Finding the biaxial strain in the (100) plane that gives ReW (Cmmm) the wanted strain normal to the plane

Here we search for the biaxial strain in the (100) plane at which the strain normal to the plane of ReW (Cmmm) equals -2.20 % to within 0.20 %, using PBEsol in VASP. Calculations are only available at the following settings: -2, -1, +1 and +2 %.

The first run, at +1 %, gives -1.11 %.

The value so far is too high. Since a crystal that is stretched in a plane usually gets thinner across it, the next setting to try is +2 %, which gave -2.25 %. This is close enough to the target of -2.20 %, and the search ends after two runs.